Finding the biaxial strain in its plane that gives HfTeS (single layer) the wanted maximum zone-centre phonon frequency without LO shift

Using PBEsol in VASP, we look for the biaxial strain in its plane at which HfTeS (single layer) reaches a maximum zone-centre phonon frequency without LO shift of 285.0 cm⁻¹, allowing 1.0 cm⁻¹ either way. Only a fixed set of settings is available for runs, namely -1.2, 0, +1.2 and +2.4 %.

Our first run is at +2.4 %, with a result of 276.9 cm⁻¹. The first run already used the setting at one end of the range, and the result came out too low. That leaves only the settings on one side, so the next run uses 0 %, which gives 294.1 cm⁻¹. Drawing a straight line through the last two results puts the target near +1.3 %. We run the closest setting, +1.2 %, and get 285.1 cm⁻¹. With that, the result is inside the tolerance and no further runs are needed.